The task is to find the biaxial strain in the (001) plane that brings the density of ZrHfTi2S8 (Cmm2) to 3.933 g/cm³, within 0.008 g/cm³. Each run is a calculation with MACE-MPA-0 in MACE 0.3.16. The choice of setting is limited. A run can be made at -1, 0, +1 and +2 % only.

At 0 %, the starting point, the value is 4.041 g/cm³. The current value is too high. We recall that stretching a crystal usually lowers its density. This points to +1 % as the next setting, and the calculation gives 3.989 g/cm³.

A straight line through the last two runs reaches the target at about +2.1 %. The nearest available setting is +2 %. It gives 3.937 g/cm³. This lies within the tolerance of the target, so the search ends.

The runs described so far are gathered in the table below, in their original order.

| strain (%) | density (g/cm³) |
|---|---|
| 0 | 4.041 |
| 1 | 3.989 |
| 2 | 3.937 |